The task is to find the strain along [0001] under uniaxial stress at which CdTe (P3_121) has a volume per atom of 31.03 Å³, within 0.01 Å³. The calculations use MS0 in VASP 6.6.1. Results can be obtained at -1.5, -1, -0.5 and 0 % only.

At 0 %, the first calculation gives 31.08 Å³. So far the value is too high. It is known that stretching a crystal usually gives it more volume. This points to −1 % as the next setting. The result is 31.00 Å³. Joined by a straight line, the last two runs reach the target at about −0.62 %. So the next run is at −0.5 %, the nearest setting available. It gives 31.03 Å³. This meets the target of 31.03 Å³. The search took three runs.